Task: find which of 12 crystals that contain tantalum has a maximum zone-centre phonon frequency without LO shift of 218.71 cm⁻¹, within 20.00 cm⁻¹. The maximum zone-centre phonon frequency without LO shift is calculated for one candidate at a time, with PET-OMat-S in UPET 0.3.1. The table lists the known mean atomic mass of each candidate.

```
candidate         mean atomic mass (u)
TaNb5N6 (Pmm2)                    60.8
Ta2ZnSn (Pmmm)                   136.5
TiTaCrN3 (P-3m1)                  53.8
Ta3NbP4 (Pmmm)                    95.0
TaWB4 (P-6m2)                     68.0
TaGa (P4/mmm)                    125.3
Ta3Si5 (Pmmm)                     85.4
TaVN2 (P-6m2)                     65.0
Ta3AlCo8 (C2/m)                   86.8
TaCo4Mo (F-43m)                   85.4
TiTaGe2 (Pmmm)                    93.5
TaV2N3 (I4/mmm)                   54.1
```

In earlier results for crystals that contain tantalum, mean atomic mass and maximum zone-centre phonon frequency without LO shift mostly move in opposite directions. A higher mean atomic mass points to a lower maximum zone-centre phonon frequency without LO shift. The next candidate is picked on that basis. Start: TaWB4, with a maximum zone-centre phonon frequency without LO shift of 895.62 cm⁻¹. Too high. We choose Ta2ZnSn, with a higher mean atomic mass of 136.5 u. It gives 195.71 cm⁻¹. By a straight line through the last two results, the target lies near 134.2 u in mean atomic mass. TaGa is closest at 125.3 u. It gives 217.96 cm⁻¹. That matches the target of 218.71 cm⁻¹. This is the crystal sought.